### Finding a crystal with the wanted shear modulus among crystals of space group Pmmm that contain selenium

We search 8 crystals of space group Pmmm that contain selenium for one with a shear modulus of 32.04 GPa, within 0.30 GPa, and calculate each candidate in turn with PBEsol in VASP 6.6.1. We start from the volume per atom of each candidate, which earlier calculations provide. These values appear in the table below.

| candidate | volume per atom (Å³) |
|---|---|
| Pb4Te2SeS | 30.49 |
| Sn4TeSe2S | 26.73 |
| Pb4Se3S | 27.75 |
| Mg3CdTe2Se2 | 23.61 |
| Pb4TeSe2S | 28.96 |
| Pb4Te3Se | 32.21 |
| Mg3PtTe2Se2 | 22.34 |
| Ge4TeSe2S | 21.96 |

Earlier results for crystals of space group Pmmm that contain selenium show that those with a larger volume per atom mostly have a lower shear modulus. We use this to guide the choice.

First comes Sn4TeSe2S, with a result of 24.97 GPa. This is too low, so we move to a crystal with a smaller volume per atom: Mg3PtTe2Se2, with 22.34 Å³. It gives 31.89 GPa. This crystal meets the target of 32.04 GPa, so the search ends after two runs.